# Search among crystals that contain magnesium for a given longitudinal speed of sound

Problem: which of 12 crystals that contain magnesium has a longitudinal speed of sound of 4.972 km/s, within 0.100 km/s? The longitudinal speed of sound is calculated with PET-OMat-S in UPET 0.3.1, one candidate at a time. The candidates, with their known mean atomic mass:

```json
[
  {"candidate": "Mg2GaCuSe4 (I-42m)", "mean atomic mass (u)": 62.2},
  {"candidate": "Mg3CdO4 (P3m1)", "mean atomic mass (u)": 31.2},
  {"candidate": "Mg3CdTe4 (Cm)", "mean atomic mass (u)": 87.0},
  {"candidate": "MgPb2Se2S (P3m1)", "mean atomic mass (u)": 104.8},
  {"candidate": "Mg3Cu3Sb4 (P-43m)", "mean atomic mass (u)": 75.1},
  {"candidate": "MgCd2HgS4 (I-42m)", "mean atomic mass (u)": 72.2},
  {"candidate": "MgNi3C (Pm-3m)", "mean atomic mass (u)": 42.5},
  {"candidate": "Mg7Cd (P-6m2)", "mean atomic mass (u)": 35.3},
  {"candidate": "Mg3ZnCd4Te5Se3 (Pm)", "mean atomic mass (u)": 91.4},
  {"candidate": "MgCuSe2 (R3m)", "mean atomic mass (u)": 61.4},
  {"candidate": "Mg6SbAs3 (R-3m)", "mean atomic mass (u)": 49.2},
  {"candidate": "Mg2Zn2SeS3 (P3m1)", "mean atomic mass (u)": 44.3}
]
```

Within crystals that contain magnesium, earlier results show that candidates with a higher mean atomic mass mostly have a lower longitudinal speed of sound. The next candidate is chosen accordingly. Mg3CdO4 is calculated first and gives 6.399 km/s. The last result is too high, so the next candidate has a higher mean atomic mass: Mg2GaCuSe4, with 62.2 u. It gives 4.375 km/s. A line through the last two points meets the target at a mean atomic mass of about 53.1 u. Mg6SbAs3, with 49.2 u, lies closest and yields 5.000 km/s. The tolerance is met, and the search ends with this crystal.